Let's find which of 11 crystals of space group P312 that contain oxygen reaches a Debye temperature of 330 K, within 5 K. The Debye temperature of each candidate comes from PBEsol in VASP, one at a time.

The table gives the mean atomic mass for each candidate, which we have already.

| candidate | mean atomic mass (u) |
|---|---|
| PbSbAsO6 | 55.54 |
| BaBiAsO6 | 57.47 |
| GaBiSeO6 | 50.41 |
| SrMnTeO6 | 40.68 |
| BaTaSbO6 | 59.56 |
| GaBiSO6 | 45.20 |
| GaWBiO6 | 62.06 |
| CdMoSiO6 | 36.94 |
| CaBiAsO6 | 46.66 |
| GaBiTeO6 | 55.81 |
| SrMnWO6 | 46.93 |

We can lean on what is known for crystals of space group P312 that contain oxygen. There, those with a higher mean atomic mass have mostly shown a lower Debye temperature, and this guides the choice.

We start with SrMnWO6, and its Debye temperature comes out at 394 K. Since that's too high, we look for a higher mean atomic mass. For BaBiAsO6 the mean atomic mass is 57.47 u, and the result is 333 K. That meets the target of 330 K within the tolerance, so this crystal is the answer. The search took two runs.